Crystals that contain hafnium: selection by maximum zone-centre phonon frequency without LO shift

Candidates: 8 crystals that contain hafnium. Target maximum zone-centre phonon frequency without LO shift 349.7 cm⁻¹ ± 5.0 cm⁻¹. One calculation per candidate, PBE+D3(BJ), VASP. Table of candidates with mean atomic mass, known in advance:

```
candidate	mean atomic mass (u)
ZrHfTe2Se2 (P2/m)	114
HfTiS4 (P2/m)	59
HfS2 (P6_3mc)	81
HfSnSe2S2 (Pm)	87
ZrHfS4 (P-3m1)	66
HfSeS (R3m)	97
HfPtSe4 (P-3m1)	115
Hf3Se2S4 (C2/m)	91
```

Earlier results for crystals that contain hafnium show that a higher mean atomic mass mostly goes with a lower maximum zone-centre phonon frequency without LO shift. This guides the choice of candidates here. The first candidate, Hf3Se2S4, gives 312.7 cm⁻¹. Below target, so lower mean atomic mass next: HfS2, mean atomic mass 81 u, gives 333.2 cm⁻¹. This is too low, so the next candidate has a lower mean atomic mass: ZrHfS4, with 66 u. It gives 345.6 cm⁻¹. Accepted as the crystal looked for. Total: three runs.